## Searching over the pressure to reach a target lattice parameter a for Li2Se (antifluorite)

Our goal was a lattice parameter a of 5.759 Å, within 0.020 Å, for Li2Se (antifluorite). The question was which pressure gave this, and we found out by calculation with PBEsol in VASP. We could only run calculations at 0, 2, 4, 6 and 8 GPa, so we limited the search to these settings.

At 0 GPa, the first calculation gave 5.947 Å. We were too high at this stage. Since pressure usually shortens the lattice parameters, we moved to 2 GPa, on the side that should correct this. That run gave 5.846 Å. From the last two points, a straight line gave about 3.7 GPa for the target. The nearest available setting was 4 GPa. It gave 5.764 Å. This was within the tolerance, so the search stopped here.